## Setting the isotopically pure lattice thermal conductivity at 300 K of CdSe (wurtzite) by adjusting the pressure

The question here is at which pressure the isotopically pure lattice thermal conductivity at 300 K of CdSe (wurtzite) reaches 7.98 W/(m K), to within 0.20 W/(m K). We answer it with PET-OMAD-S calculations in UPET 0.3.1. We can run calculations at 0, 1, 2 and 3 GPa and at no other settings.

The first run, at 2 GPa, gives 5.42 W/(m K). Too low, then, and with one run there is no telling which direction helps. A run at 1 GPa follows and yields 6.87 W/(m K). On a straight line through the two most recent points, the target would be met at about 0.2 GPa. The closest available setting, 0 GPa, gives 7.88 W/(m K). This meets the target of 7.98 W/(m K) within the tolerance, so no further runs are needed.